For WS2 (single layer), the biaxial strain in its plane is to be found at which the minimum direct gap equals 2.34 eV within 0.02 eV. Runs are made with GFN1-xTB in tblite 0.8.0. Calculations are available only at the settings -1, -0.5, 0, +0.5 and +1 %.

A first calculation is made at +1 %, with the result 1.99 eV. The first run was made at an extreme of the available settings, and the value obtained was too low. Only the settings on one side therefore remain, and +0.5 % is taken next. It gives 2.07 eV. On a straight line through the last two results the target lies near -1.19 %. This is approximated by -1 %, which gives 2.34 eV. With 2.34 eV at -1 %, the result lies within the tolerance, and the search ends after three runs.

A complete record of the runs, arranged in the order of execution, is given in the table below.

```
strain (%)  minimum direct gap (eV)
1                              1.99
0.5                            2.07
-1                             2.34
```